Our target is a density of states near the Fermi level of 1.04 states/eV per atom for VNi2 (Immm), with a tolerance of 0.02 states/eV per atom. The setting we vary is the thickness of a film with (001) faces, and each run uses PBEsol in GPAW. Calculations are available only at the following settings: 7.5, 11.3, 15 and 18.8 Å.

The search begins with a run at 15 Å, which gives 1.10 states/eV per atom.

The result lies above the target. A second run at 18.8 Å is needed to find the direction, and it gives 1.05 states/eV per atom. That is close enough: 1.05 states/eV per atom at 18.8 Å. The search is finished after two runs.